**Finding the biaxial strain in the (0001) plane that gives TiSiC2 (P3m1) a chosen band gap**

The band gap of TiSiC2 (P3m1) is to be brought to 0.73 eV, within 0.01 eV, by a suitable choice of biaxial strain in the (0001) plane. The calculations use LDA in VASP. Before these calculations, the structures were relaxed with PBEsol. For this question the available settings are -0.8, 0, +0.8 and +1.6 %. No other values can be computed.

The first run, at 0 %, gives 0.68 eV. With the result too low and only one point so far, a second run at +1.6 % is needed. It yields 0.77 eV. Following a straight line through the last two runs, the target lies near +0.89 %. The next run uses +0.8 %, the nearest setting, and gives 0.73 eV. This meets the target of 0.73 eV within the tolerance, and no further runs are needed.